Ionisation energy as a selection criterion for films that contain phosphorus

Which of 11 films that contain phosphorus has an ionisation energy of 5.522 eV, within 0.060 eV? The ionisation energy is calculated for one candidate at a time with HSE06@PBE in GPAW. The calculations start from structures relaxed beforehand with r2SCAN. The table below lists the band gap for each candidate, taken from earlier calculations.

```
candidate,crystal structure,film,band gap (eV)
Ga2InAsP2(010),Cm,6.0 Å,1.1
B4PN3(010),Cm,6.8 Å,2.4
Mg3P2(111),Pn-3m,6.9 Å,2.1
Al3AsPN(010),Imm2,7.4 Å,1.5
Ga5As2P3(100),C2,4.4 Å,0.5
Ga6Sb2AsP3(100),C2,6.1 Å,1.0
CdGeP2(110),I-42d,6.1 Å,1.3
LuPO4(110),I4_1/amd,7.2 Å,6.3
AlInAsP(11-20),P3m1,6.2 Å,1.8
GaP(10-10),wurtzite,10.0 Å,2.1
AlGa3P2N2(010),Cm,8.8 Å,2.3
```

Within films that contain phosphorus, earlier work shows that a higher ionisation energy is mostly found together with a larger band gap, and candidates are chosen accordingly.

1. The first calculation, for Ga2InAsP2(010), yields 5.648 eV.
2. With the result above the target, Ga6Sb2AsP3(100) follows, having a band gap of 1.0 eV, which is smaller. Its result is 5.512 eV.

This crystal meets the target within the tolerance and is the one sought, found after two runs.